Target: an isotopically pure lattice thermal conductivity at 300 K of 3032.53 W/(m K) (tolerance 10.00 W/(m K)) for C (diamond), to be reached by adjusting the strain along [001] under uniaxial stress. Method PET-OMat-S, code UPET 0.3.1. No settings other than -0.8, 0, +0.8 and +1.6 % can be run.

The first run, at 0 %, gives 3141.42 W/(m K). Since one run cannot show the direction, and the value is above the target, the next run is at +0.8 %. It yields 3030.82 W/(m K). This matches the target within tolerance. Two runs in total.